Screening crystals of space group C2 for a target longitudinal speed of sound

Problem: which of 11 crystals of space group C2 has a longitudinal speed of sound of 7.13 km/s, within 0.20 km/s? The longitudinal speed of sound is calculated for one candidate at a time with rigid-ion Morse in LAMMPS. For each candidate, the mean nearest-neighbour distance from earlier calculations is listed here.

```
candidate	mean nearest-neighbour distance (Å)
Zr6SiGeO16	1.9233
Si3SnO8	1.6211
ZrTiGe4O12	1.7412
Ca2SiGeSn2O10	1.8179
SnSiO4	1.6827
Si2SnO6	1.6262
ZrSi2GeO8	1.6442
TiGe4SnO12	1.7373
Si6GeSnO16	1.6140
Si3GeO8	1.6061
MgZn3Ge4O12	1.7644
```

Earlier results for crystals of space group C2 show that those with a larger mean nearest-neighbour distance mostly have a higher longitudinal speed of sound. This guides the choice of the next candidate.

We begin with Zr6SiGeO16 and obtain 8.46 km/s.

Too high, then. Next is MgZn3Ge4O12, whose mean nearest-neighbour distance of 1.7644 Å is smaller, and it yields 4.20 km/s.

To bring the value up, the next candidate has a larger mean nearest-neighbour distance: Ca2SiGeSn2O10 (1.8179 Å). It returns 6.13 km/s.

After three runs, the search stops. Given the results and the guiding rule, the wanted crystal should have a mean nearest-neighbour distance between 1.8179 Å and 1.9233 Å, yet no candidate still untried lies in that range. Of all the crystals computed, Ca2SiGeSn2O10 came closest, with 6.13 km/s.